Using SevenNet-l3i5 in SevenNet, we went through 13 films that contain sulfur one candidate at a time, looking for one with a surface energy of 0.46 J/m², within 0.03 J/m². The mean nearest-neighbour distance of each candidate is known from earlier calculations and is listed below.

```
candidate          crystal structure    film  mean nearest-neighbour distance (Å)
Mg2Zn2SeS3(11-20)               P3m1   9.9 Å                                2.373
NaCrS2(11-20)                   R-3m   5.3 Å                                2.426
HfPbS3(010)                     Pnma   3.8 Å                                2.458
CoSbS(100)                    Pmn2_1   7.2 Å                                2.244
Na3LiS4(11-20)                 P-6m2  10.8 Å                                2.438
MgZnCd2S2O2(110)                Amm2   8.7 Å                                2.099
In2S3(0001)                     R-3c   5.9 Å                                2.471
Ti2S2O(11-20)                  P-6m2  10.0 Å                                2.184
KTiS2(11-20)                    R-3m   7.3 Å                                2.583
InAg2BS4(100)                    I-4   8.3 Å                                2.141
CdSO4(100)                    Pmn2_1  16.4 Å                                1.619
MgCd3Se3S(11-20)                 R3m   8.5 Å                                2.560
MgSnPb4S6(110)                  P2/m   7.2 Å                                2.615
```

We are guided by earlier results for films that contain sulfur, in which a larger mean nearest-neighbour distance mostly came with a lower surface energy.

We begin with KTiS2(11-20), whose surface energy comes out at 0.26 J/m². Being below the target, this calls for a candidate with a smaller mean nearest-neighbour distance. Mg2Zn2SeS3(11-20), at 2.373 Å, gives 0.47 J/m². This is within the tolerance of the target value, so this crystal is the one we were looking for, found after two runs.